# Finding the shear strain between [100] and [001] that gives Ge3C (P-4m2) a chosen mean nearest-neighbour distance

We want to find the shear strain between [100] and [001] at which Ge3C (P-4m2) has a mean nearest-neighbour distance of 2.1760 Å, give or take 0.0008 Å. To do so, we run calculations with PBE in GPAW. The calculations can only be carried out at a fixed set of settings, namely 0, +1.2, +2.4 and +3.6 %.

The search opens at 0 %, with a result of 2.1915 Å.

The first run already used a setting at one end of the available range, and its result came out too high. That leaves only settings on one side to try, so the next run uses +1.2 %. It gives 2.1864 Å.

Following a straight line through the latest two runs leads to roughly +3.6 %. At +3.6 %, the closest setting, the value is 2.1765 Å.

The target of 2.1760 Å has now been reached closely enough, and the search finishes after three runs.